Adjusting biaxial strain in the (001) plane to obtain a given density for ZrSi2GeO8 (I-4)

The aim is to find, by calculation with PBEsol in VASP 6.6.1, the biaxial strain in the (001) plane for which the density of ZrSi2GeO8 (I-4) equals 5.151 g/cm³ within 0.004 g/cm³. Calculations are available at -0.75, 0, +0.75 and +1.5 % and at no other settings.

A first calculation is made at 0 % and returns 5.122 g/cm³.

With the current result too low, the next step follows from the fact that stretching a crystal usually lowers its density. That step is -0.75 %, and its value is 5.149 g/cm³.

This lies within the tolerance of the target, and the search ends after two runs.